At which biaxial strain in the (0001) plane does the in-plane stress of Al2AsP (R3m) reach 1.535 GPa, within 0.200 GPa? Answered by PBEsol calculations in VASP. Only -1, -0.5, +0.5 and +1 % are available as settings.

Run 1, at -1 %, gives -1.775 GPa.
The value is too low. Since more stretching needs more tensile stress, the next setting is +0.5 %, which gives 0.848 GPa.
By a linear estimate the target lies at about +0.89 %. Next run at +1 %, the nearest setting: 1.671 GPa.
This meets the target: +1 %, with 1.671 GPa, after three runs.